At which biaxial strain in the (001) plane does the band gap of K2Te (antifluorite) reach 2.173 eV, within 0.003 eV? You answer this with PBEsol calculations in Quantum ESPRESSO. For this task, you pick your runs from -2, -1, 0, +1 and +2 % and from nothing else.

The search begins at −1 %, which gives 2.179 eV. This lies too high. To learn which way the value moves, a second run at −2 % follows, giving 2.181 eV. From a linear estimate, the target lies at about +2.0 %. You run the nearest setting, +2 %, which gives 2.086 eV. With the target bracketed by −1 % and +2 %, you choose +1 % between them and obtain 2.130 eV. Drawing a straight line through the last two results puts the target near 0.0 %. The run at 0 %, the nearest setting, gives 2.171 eV. This lies within the tolerance, so the search stops.